The volume per atom of Co2Cu11Ag3 (P3m1) should come to 11.82 Å³, within 0.01 Å³. Calculations in VASP with LDA show at which strain along [0001] under uniaxial stress this happens. Runs are possible only at -2.4, -1.6, -0.8 and 0 %.

Starting at −1.6 %, the calculation returns 11.87 Å³.

The current result is too high. It is known that stretching a crystal usually gives it more volume. This points to −2.4 %, which gives 11.83 Å³.

The result is close enough to the target of 11.82 Å³. The search stops here.